The maximum zone-centre phonon frequency without LO shift of crystals of space group Cm: locating a crystal with a wanted value

Here it is shown how one of 12 crystals of space group Cm can be found with a maximum zone-centre phonon frequency without LO shift within 20.0 cm⁻¹ of 218.5 cm⁻¹. Each calculation is made with GFN1-xTB in tblite and covers a single candidate. The mean nearest-neighbour distance of each candidate is known from earlier calculations and is listed in the following table.

| candidate | mean nearest-neighbour distance (Å) |
|---|---|
| AlGa4InAs6 | 2.47 |
| Si3PbC4 | 1.96 |
| Ga4SbAs4P | 2.48 |
| AlGaInP3 | 2.41 |
| In5SbAs4 | 2.65 |
| Si5Ge8Sn3 | 2.47 |
| In5As3P2 | 2.60 |
| ScIn5N6 | 2.08 |
| GaB3As2N2 | 1.68 |
| In5BP6 | 2.34 |
| Al4Ga2As5P | 2.41 |
| Si2Sn3 | 2.57 |

For crystals of space group Cm, the mean nearest-neighbour distance and the maximum zone-centre phonon frequency without LO shift have mostly moved in opposite directions in earlier results: a larger mean nearest-neighbour distance went with a lower maximum zone-centre phonon frequency without LO shift. The next candidate is chosen on this basis.

1. A value of 799.1 cm⁻¹ is obtained for Si3PbC4, the first candidate.
2. The value is too high. The next candidate is therefore In5SbAs4, whose mean nearest-neighbour distance of 2.65 Å is larger, and 229.6 cm⁻¹ is found for it.

The crystal that was sought has thus been found.